The aim here is to find the biaxial strain in the (001) plane at which the volume per atom of Hg5Te4Se (Cm) equals 32.465 Å³ to within 0.030 Å³. The calculations use Stillinger-Weber as implemented in LAMMPS 22 Jul 2025. Calculations are available only at -0.5, 0, +0.5 and +1 %.

A first calculation at 0 % yields 32.521 Å³. It is known that stretching a crystal usually gives it more volume. Given a result that is too high, the search continued with -0.5 %, which gave 32.372 Å³. The search ends without a suitable setting. The target 32.465 Å³ lies between the results for the neighbouring settings -0.5 % and 0 %, but neither falls within the tolerance. The closest is 0 %, with 32.521 Å³, and a straight line between the two results reaches the target at about -0.19 %.